The task is to find, among 10 crystals that contain gallium, one with a maximum zone-centre phonon frequency without LO shift of 203 cm⁻¹, within 20 cm⁻¹. Candidates are calculated one by one with MACE-MPA-0 in MACE. The mean atomic mass of each candidate is already known:

| candidate | mean atomic mass (u) |
|---|---|
| YScGaN3 (Imm2) | 40.93 |
| TiGa (P4/mmm) | 58.80 |
| AlGa5As2P4 (Cm) | 54.11 |
| Al3Ga2As3P2 (R3m) | 50.71 |
| AlGaBP3 (C222_1) | 33.41 |
| GaInBN3 (P3m1) | 39.56 |
| GaAlAs2 (P-4m2) | 61.64 |
| GaHgSe2 (I-42m) | 107.06 |
| Ga3In5Pt4 (P-43m) | 130.30 |
| Sc4GaN5 (R-3m) | 31.96 |

Among crystals that contain gallium, earlier results link the two properties. When the mean atomic mass is higher, the maximum zone-centre phonon frequency without LO shift is mostly lower. The choice follows this.

Start with Sc4GaN5. Result: 631 cm⁻¹.

Too high. Next comes a crystal with a higher mean atomic mass, GaHgSe2 (107.06 u). Result: 210 cm⁻¹.

The result is within the tolerance. The search ends with this crystal.